We ask at which pressure the lattice parameter c of MoC (P6_3/mmc) reaches 11.251 Å, within 0.004 Å, and answer with r2SCAN+SOC calculations in the unnamed plane-wave code. Runs are available at 0, 4, 8 and 12 GPa and at no other setting.

A first calculation at 0 GPa gives 11.342 Å.

It is known that pressure usually shortens the lattice parameters. As the present result is too high, the search continues with 8 GPa and finds 11.281 Å.

The linear estimate from the last two runs points to about 11.9 GPa, so we run at 12 GPa, the closest available setting. It yields 11.252 Å.

The result lies within the tolerance, which ends the search after three runs.